## Among crystals that contain zinc, a crystal with a given elastic constant C11

One at a time, 14 crystals that contain zinc are calculated with vdW-DF-cx in SIESTA 5.4.2 until one shows an elastic constant C11 of 118.11 GPa, within 8.00 GPa.

Earlier calculations provide the volume per atom for every candidate, as collected in the following table.

```
candidate          volume per atom (Å³)
ZnCdSe2 (P3m1)                     26.0
CdZnS2 (P3m1)                      22.5
Zn2NCl (P3m1)                      16.5
ZnCdTe2 (P3m1)                     32.0
Zn2AgAu (Heusler)                  15.3
ZnGeN2 (R3m)                       11.8
ZnAg2SnS4 (I-42m)                  23.0
Zn2BrN (P3m1)                      17.7
ZnSiN2 (P3m1)                      10.6
ZnO (zinc blende)                  12.1
MgZnSe2 (P3m1)                     25.2
TiZnCu2S4 (I-42m)                  18.7
Zn6Mo (Fm-3m)                      15.4
MgZnSe2 (R-3m)                     20.0
```

Earlier results for crystals that contain zinc show that those with a larger volume per atom mostly have a lower elastic constant C11, which guides the choice among these candidates. The first candidate is Zn2AgAu, and its elastic constant C11 comes out as 163.05 GPa. Since the result is too high, the next candidate has a larger volume per atom. This is TiZnCu2S4, at 18.7 Å³, and it gives 106.16 GPa. By a linear estimate from the last two results, the target corresponds to a volume per atom of about 18.0 Å³. The closest remaining candidate, Zn2BrN at 17.7 Å³, gives 152.71 GPa. Taken together, the results so far and the rule guiding the search place the sought crystal at a volume per atom between 17.7 Å³ and 18.7 Å³. None of the candidates not yet computed falls in that range, so the search closes after three runs without a match. The nearest value came from TiZnCu2S4, at 106.16 GPa.